The aim of this series is to determine at which strain along [111] under uniaxial stress the mean nearest-neighbour distance of TaC (rock salt) reaches 2.2272 Å, within 0.0004 Å. Calculations with PET-MAD-S 1.6 in UPET are used to answer this. Calculations can be carried out only at the following settings: -2, -1, 0, +1 and +2 %.

The initial run was made at 0 % and produced 2.2304 Å. It is established that stretching a crystal usually moves its atoms apart. Given that the value so far is too high, the next setting to examine is -2 %, and its result is 2.2259 Å.

On a straight-line estimate through the last two results, the target lies at about -1.4 %. The next run was therefore made at -1 %, the nearest possible setting, and gave 2.2281 Å. No setting was found. The settings -2 % and -1 % are neighbours, and their results enclose the target of 2.2272 Å, but each lies outside the tolerance. The result of -1 %, 2.2281 Å, is the closer one. By linear interpolation, the target corresponds to approximately -1.4 %.

The runs described above are listed below in the order in which they were carried out.

<table>
<tr><th>strain (%)</th><th>mean nearest-neighbour distance (Å)</th></tr>
<tr><td>0</td><td>2.2304</td></tr>
<tr><td>-2</td><td>2.2259</td></tr>
<tr><td>-1</td><td>2.2281</td></tr>
</table>